The longitudinal speed of sound of GaN (wurtzite) should come to 7.4 km/s, within 0.1 km/s. I search over the share of N replaced by As, with PET-MAD-S 1.6 in UPET 0.3.1. Only 0, 16.7, 66.7, 83.3 and 100 % can be computed, so I stay with those.

Starting point 66.7 %. Result: 5.4 km/s. The result is too low. With only one point I do not know which way to move, so I run 83.3 %: 5.0 km/s. Further from the target than before. I switch sides and run 0 %, which gives 7.4 km/s. That is within the tolerance, so I stop here.